# Screening crystals of two elements for a target effective hole mass

The question is which of 8 crystals of two elements has an effective hole mass of 2.9 mₑ, within 0.1 mₑ. We calculate the effective hole mass with r2SCAN in Quantum ESPRESSO 7.5, one candidate at a time. Before these calculations, the structures had already been relaxed with r2SCAN+D3(BJ).

The table below lists the minimum direct gap of each candidate, taken from earlier calculations.

| candidate | structure | minimum direct gap (eV) |
|---|---|---|
| HBr | Cmc2_1 | 5.13 |
| MoS2 | P6_3/mmc | 1.76 |
| HCl | Cmc2_1 | 6.37 |
| BeBr2 | Ibam | 6.03 |
| SiBr4 | P2_1/c | 4.59 |
| BeCl2 | Ibam | 7.41 |
| BeI2 | Ibam | 4.81 |
| WS2 | P6_3/mmc | 1.87 |

We let earlier results guide the search. For crystals of two elements, those with a larger minimum direct gap have mostly shown a larger effective hole mass.

For the first candidate, SiBr4, the result is 2.5 mₑ. That is too low, so the next candidate should have a larger minimum direct gap. We chose HBr, whose minimum direct gap is 5.13 eV, and it gives 1.2 mₑ. This is a step away from the target. HBr does not follow the rule of thumb, so the minimum direct gap cannot be the whole story. Since the value is too low, we picked BeCl2, which has a larger minimum direct gap of 7.41 eV. The result is 2.9 mₑ. That matches the target of 2.9 mₑ within the tolerance, and the search ends after three runs.